# Selection among crystals of space group Pm-3m by Young's modulus

Among 11 crystals of space group Pm-3m, which one has a Young's modulus of 291.5 GPa, to within 7.0 GPa? Candidates are calculated one after the other with LDA in GPAW.

The table below lists the previously calculated volume per atom for each of the candidates.

```
candidate	volume per atom (Å³)
CaB6	9.8
Mg3ZnO4	9.1
Ca3SbN	21.5
Ca3BiN	22.0
Sc4Sb3As	22.6
Ca3ZnO4	12.2
HfAg3C	15.3
Ti3InC	14.4
LaSc3P4	20.0
Ta3InC	15.6
YAg3C	16.3
```

Earlier results for crystals of space group Pm-3m show that those with a larger volume per atom mostly have a lower Young's modulus. This relation is used to guide the choice of candidates.

Ca3SbN is taken as the first candidate. The calculated Young's modulus is 133.6 GPa.

Being below the target, this result points to a crystal with a smaller volume per atom. Ca3ZnO4, whose volume per atom is 12.2 Å³, gives 213.6 GPa.

This is too low, so a crystal with a smaller volume per atom is chosen next: Mg3ZnO4, with a volume per atom of 9.1 Å³. It gives 294.1 GPa.

This crystal meets the criterion, and no further candidates need to be examined.